Using PBEsol in VASP, we look for the biaxial strain in the (0001) plane at which the volume per atom of CoNi4Cu5 (P-6m2) equals 10.351 Å³ to within 0.040 Å³. Only the settings -3, -1.5, 0, +1.5 and +3 % can be computed, and the search is restricted to these values.

The first run, at 0 %, gives 10.819 Å³. The result so far is too high, and stretching a crystal usually gives it more volume. On that basis the search continues with −1.5 %, which returns 10.595 Å³. Following a straight line through the last two runs leads to roughly −3.1 %. The closest available setting, −3 %, yields 10.369 Å³. With this result inside the tolerance, the search is complete. It took three runs in total.